Calculations with PBE in GPAW 26.7.0 determine at which biaxial strain in the (001) plane the volume per atom of Ta3WC4 (C2/m) reaches 11.47 Å³, to within 0.05 Å³. No setting other than -3, -1.5, 0, +1.5 and +3 % can be run.

Run one, at 0 %: 11.02 Å³.
The current value is too low, and stretching a crystal usually gives it more volume. This points to +3 % as the next setting. It gives 11.49 Å³.
This is within the tolerance, so the search ends.